The aim is the pressure giving CdS (zinc blende) a longitudinal speed of sound of 4.395 km/s, within 0.020 km/s, found by PBEsol calculations in Quantum ESPRESSO. Results are available solely for 0, 2, 4 and 8 GPa.

At 0 GPa the result is 4.149 km/s.
Since the result at the extreme setting was already too low, the search continues on the one remaining side with 2 GPa, which gives 4.300 km/s.
A straight line through the last two runs reaches the target at about 3.3 GPa, and the nearest available setting, 4 GPa, gives 4.391 km/s.
The result matches the target of 4.395 km/s within the tolerance, so the search ends after three runs.